Which of these 11 crystals that contain silicon has an elastic constant C33 of 138.04 GPa, within 9.00 GPa? We'll check them one by one, using PET-OMat-S in UPET. The table below shows the volume per atom for each candidate. We have these from earlier calculations.

```
candidate	volume per atom (Å³)
MoSi3C4 (P3m1)	11.1
HfNbRu4Si4 (P4/mmm)	15.3
Si4PbC5 (I-4m2)	11.8
ZnSiN2 (R-3m)	8.8
SiGe4 (R-3m)	23.1
ScTaPd2Si2 (R3m)	18.0
Ta2NiRuSi2 (R-3m)	16.6
CoNi2Si3Ge3 (I-4m2)	14.2
LaPt2Si (R-3m)	20.6
Si5PbN8 (I-4)	10.9
Nb5Mn5Si6 (P31m)	14.5
```

Earlier results for crystals that contain silicon show a pattern. Those with a larger volume per atom mostly have a lower elastic constant C33. We use that to pick the next candidate.

We start with ScTaPd2Si2. Its elastic constant C33 comes out at 223.96 GPa. The value is too high, so we move to a larger volume per atom. We take SiGe4 (23.1 Å³) and get 137.78 GPa. This crystal fits. The search ends here.